**WP2 (Cmc2_1): mean nearest-neighbour distance against thickness of a film with (010) faces**

At which thickness of a film with (010) faces does the mean nearest-neighbour distance of WP2 (Cmc2_1) reach 2.2743 Å, within 0.0008 Å? Calculations with r2SCAN in the unnamed code answer this. We can run at 5.6, 11.1, 16.7 and 22.3 Å. No other settings are possible.

At 22.3 Å, the first run yields 2.2724 Å. The first run at an extreme setting gave a value that was too low. This leaves settings on one side only. We therefore try 16.7 Å. The result is 2.2743 Å. The tolerance is met, so the search ends. It took two runs in total.